## The biaxial strain in the (0001) plane at which MnCoSn2O6 (R3) reaches a given strain normal to the plane

Let us ask at what biaxial strain in the (0001) plane the strain normal to the plane of MnCoSn2O6 (R3) equals 3.30 %, allowing a tolerance of 0.30 %. The answer comes from calculations with PBE, made in VASP 6.6.1. For this question the available settings are -3, -1.5, +1.5 and +3 %, and the answer must be drawn from among them.

Starting at -1.5 %, we find 1.60 %.

The value so far is too low. Since a crystal that is stretched in a plane usually gets thinner across it, the next setting lies on the side that corrects this, and it is -3 %. It gives 3.30 %.

The target of 3.30 % is thus met within the tolerance, and the search ends.